**Which of the films that contain zinc has the electron affinity I want?**

Among 12 films that contain zinc, I looked for an electron affinity of 4.501 eV to within 0.060 eV, calculating one candidate at a time with PBEsol in VASP 6.6.1. I used crystal structures that had already been relaxed with PBE. Earlier calculations already give the band gap of each candidate, and I have collected them in the table below.

| candidate | crystal structure | film | band gap (eV) |
|---|---|---|---|
| ZnTe(11-20) | wurtzite | 4.4 Å | 2.69 |
| ZnCdTeSe(11-20) | R3m | 8.8 Å | 1.41 |
| ZnGeP2(110) | I-42d | 5.8 Å | 0.28 |
| ZnHgO2(11-20) | P3m1 | 6.8 Å | 1.15 |
| MgZn3O4(10-10) | – | 11 Å, Mg at the surface | 1.18 |
| Zn3Te2S(100) | I-4m2 | 4.2 Å | 1.75 |
| ZnCd2SeS2(11-20) | P3m1 | 8.3 Å | 1.61 |
| ZnCd2Se3(100) | I-4m2 | 8.5 Å | 1.36 |
| MgZnCdO3(11-20) | P3m1 | 10.1 Å | 1.02 |
| ZnCd2S3(11-20) | P3m1 | 8.1 Å | 1.79 |
| ZnGeAsP(11-20) | R3m | 8.0 Å | 0.24 |
| ZnBe3Te2S2(11-20) | R3m | 9.6 Å | 1.71 |

Among films that contain zinc, earlier results suggest that a larger band gap mostly goes with a smaller electron affinity. That gave me a way to choose.

I began with ZnCd2Se3(100) and got 4.343 eV.

The result is below the target, so I picked MgZn3O4(10-10), whose band gap is smaller at 1.18 eV. It gives 3.965 eV.

The rule of thumb failed for MgZn3O4(10-10), whose result moved away from the target. So the band gap is only part of the picture, and I continued. Falling short of the target, I turned to a crystal with a smaller band gap, ZnGeP2(110) at 0.28 eV. It gives 5.148 eV.

Fitting a straight line to the last two results suggests a band gap of about 0.77 eV. The nearest remaining candidate, MgZnCdO3(11-20) with 1.02 eV, gives 4.502 eV.

So this is the crystal the search was meant to find.